# Finding the biaxial strain in the (11-20) plane that gives Ti3Ta3Al2C4 (P-3m1) a chosen mean nearest-neighbour distance

The task: find the biaxial strain in the (11-20) plane at which the mean nearest-neighbour distance of Ti3Ta3Al2C4 (P-3m1) comes to 2.260 Å, within 0.002 Å. The runs use PBE in VASP. Only a limited set of settings is available. It consists of -1.6, -0.8, 0, +0.8 and +1.6 %.

The first run, at 0 %, gives 2.271 Å. Our value is too high. Because stretching a crystal usually moves its atoms apart, the search moves toward -0.8 %. That run gives 2.259 Å.

It meets the tolerance. In total the search took two runs. Exactly 2.260 Å lies at about -0.733 %, interpolated between runs.